# Screening crystals of space group R3m for a given mean nearest-neighbour distance

Here is how I searched 11 crystals of space group R3m for a mean nearest-neighbour distance of 2.3828 Å, to within 0.0400 Å. Each candidate was calculated separately with PET-OMat-S+D3(BJ) in UPET 0.3.1. For guidance I used the known mean atomic mass of each candidate, given in this table.

| candidate | mean atomic mass (u) |
|---|---|
| CdHgTeS | 118.2 |
| WSeS | 98.3 |
| LiInNCl | 42.8 |
| BiSb3Te3Se3 | 119.4 |
| MgCdSe2 | 73.7 |
| B4AsP3 | 26.4 |
| Cd2PI | 95.7 |
| TaNbMo2O11 | 42.8 |
| SrZrO3 | 45.4 |
| Zn3GaInO6 | 43.3 |
| Bi4Te3S3 | 131.5 |

I chose with one rule in mind: for crystals of space group R3m, earlier results show the mean atomic mass and the mean nearest-neighbour distance mostly rise together, so a higher mean atomic mass points to a larger mean nearest-neighbour distance. First up was Cd2PI, at 2.6056 Å. That was too high. I tried SrZrO3 next, with a mean atomic mass of 45.4 u, which is lower, and found 2.1814 Å. Following a straight line through the last two results, the target lies at a mean atomic mass of about 69.3 u. The nearest crystal left is MgCdSe2 (73.7 u), and its result was 2.5924 Å. I've now made three runs in total and found no crystal that fits. Given the rule I followed in choosing candidates, the results point to a mean atomic mass somewhere from 45.4 u to 73.7 u, yet no remaining candidate sits in that interval. SrZrO3 came nearest, with 2.1814 Å.